Crystals of space group I4/mmm: selection by density

Among 16 crystals of space group I4/mmm, one with a density of 1.99 g/cm³ (tolerance 0.20 g/cm³) is sought. Candidates are calculated one by one using PBE in the unnamed plane-wave code. The table below gives the mean atomic mass of every candidate, known in advance.

\begin{tabular}{lr}
\hline
candidate & mean atomic mass (u) \\
\hline
Ga2InP3 & 58 \\
Mg4SiS2 & 27 \\
Hf4Cl3 & 117 \\
SiGe2 & 58 \\
Ge2As & 73 \\
Ta2Ru & 154 \\
Ga3S2 & 55 \\
Au2TeS3 & 103 \\
Mg5O & 23 \\
CuPd2F & 74 \\
TiMo2Ge6 & 75 \\
ZrSb2S4 & 66 \\
AlIn3 & 93 \\
In2H5 & 34 \\
TiTl2H4 & 66 \\
MoSi2 & 51 \\
\hline
\end{tabular}

Among crystals of space group I4/mmm, a higher mean atomic mass has mostly gone with a higher density in earlier results, and the search uses this to choose the next candidate.

The first candidate is CuPd2F. Its density comes out as 7.87 g/cm³. This is too high, so a crystal with a lower mean atomic mass is next: Mg5O, with 23 u. It gives 1.96 g/cm³. The value agrees with 1.99 g/cm³ within tolerance, which identifies this crystal as the one being searched for.